We searched 11 crystals of space group P-43m for a crystal whose elastic constant C12 equals 61 GPa to within 5 GPa, calculating one candidate at a time with PET-OMAD-S in UPET.

Values of the formation energy from earlier calculations are given for all candidates in the table that follows.

```json
[
  {"candidate": "Cd4TeSe3", "formation energy (eV/atom)": -0.5082},
  {"candidate": "SiSn3C4", "formation energy (eV/atom)": 0.5651},
  {"candidate": "Cs4TiSe4", "formation energy (eV/atom)": -1.2145},
  {"candidate": "Al3GaP4", "formation energy (eV/atom)": -0.5249},
  {"candidate": "Na2Ca3Te4", "formation energy (eV/atom)": -1.1767},
  {"candidate": "K4TiSe4", "formation energy (eV/atom)": -1.1714},
  {"candidate": "GaB3P4", "formation energy (eV/atom)": -0.2354},
  {"candidate": "Ta3SiC4", "formation energy (eV/atom)": 0.0800},
  {"candidate": "Rb4TiSe4", "formation energy (eV/atom)": -1.1639},
  {"candidate": "Ga3InN4", "formation energy (eV/atom)": -0.4166},
  {"candidate": "Ga3InP4", "formation energy (eV/atom)": -0.3342}
]
```

Candidates were selected using the trend found earlier for crystals of space group P-43m: a higher formation energy mostly came with a higher elastic constant C12.

1. For Na2Ca3Te4, the first crystal calculated, the result was 14 GPa.
2. The value was below the target. A crystal with a higher formation energy, Al3GaP4 at −0.5249 eV/atom, was calculated next and yielded 62 GPa.

With this result, the crystal that was looked for had been found.